Finding the biaxial strain in the (0001) plane that gives In6WO12 (R-3) a chosen density

We want to find the biaxial strain in the (0001) plane at which In6WO12 (R-3) has a density of 7.651 g/cm³, give or take 0.010 g/cm³. To do so, we run calculations with PBEsol in Quantum ESPRESSO 7.5. The calculations can only be carried out at a fixed set of settings, namely -1.5, -0.75, 0, +0.75 and +1.5 %.

At 0 %, the starting point, the result is 7.592 g/cm³. The value so far is too low. Since stretching a crystal usually lowers its density, the next setting to try is -0.75 %, on the side this points to. It gives 7.655 g/cm³. That result lies within the tolerance, and the search ends here, after two runs. If we interpolate between the runs, the setting for exactly 7.651 g/cm³ comes out at about -0.702 %.